Which pressure puts the volume per atom of Cd3Te2Se (I-4m2) where I want it

Target for Cd3Te2Se (I-4m2): a volume per atom of 31.14 Å³, within 0.10 Å³. I change the pressure and calculate each setting with PBEsol in VASP. Runs are possible at 0, 1.5, 3 and 4.5 GPa and at no other setting.

Run 1 at 3 GPa: 30.32 Å³. The current value is too low, and pressure lowers the volume per atom. That points me to 1.5 GPa, which came out at 31.16 Å³. Close enough to 31.14 Å³. Search done. For exactly 31.14 Å³, interpolation between runs gives a setting of about 1.54 GPa.